Setting the volume per atom of Sr3Ti2NbO9 (P4/mmm) through control of biaxial strain in the (001) plane

At which biaxial strain in the (001) plane the volume per atom of Sr3Ti2NbO9 (P4/mmm) reaches 12.52 Å³, within 0.04 Å³, is determined below by a series of MACE-MPA-0 calculations in MACE. The available runs are restricted to the settings -4.5, -3, -1.5 and 0 %.

At 0 %, the first run yields 12.76 Å³. As the current value is too high and stretching a crystal usually gives it more volume, the search moves to -3 %. The result there is 12.26 Å³. A straight line through the last two runs reaches the target at about -1.4 %. The nearest available setting is -1.5 %, which gives 12.51 Å³. This meets the target within the tolerance, and the search is concluded.